## Finding the biaxial strain in the (0001) plane that gives SiC4 (R3m) its target band gap

The question for SiC4 (R3m) is at which biaxial strain in the (0001) plane its band gap reaches 0.821 eV, within 0.040 eV. We answer it with PBE calculations in VASP 6.6.1. Keep in mind that the calculations can only be done at -2, -1, 0, +1 and +2 %.

Our first run is at 0 %. It comes out at 0.741 eV. Since the result is too low and a single run gives no direction, we add a run at +2 %, which gives 1.108 eV. The target lies between the results at 0 % and +2 %, so the next run is at +1 %, in between. It gives 0.937 eV. Neither 0 % nor +1 % gets within the tolerance, although the target of 0.821 eV lies between their results. The closer of the two is 0 % (0.741 eV). Drawing a straight line between them, the target would be reached at roughly +0.4 %.